At which strain along [0001] under uniaxial stress does the uniaxial stress of Mg2SnF6 (P-62m) reach -0.8 GPa, within 0.1 GPa? LDA calculations in SIESTA are used to find out. No settings other than -1, -0.5, +0.5 and +1 % can be run.

The search begins at +1 %, with a result of 0.8 GPa. The value so far is too high. Since more stretching needs more tensile stress, the next run uses -0.5 %, which gives -0.4 GPa.

A straight line through the last two results puts the target near -1.00 %. We run the nearest available setting, -1 %, and get -0.8 GPa. This meets the target within the tolerance, which ends the search.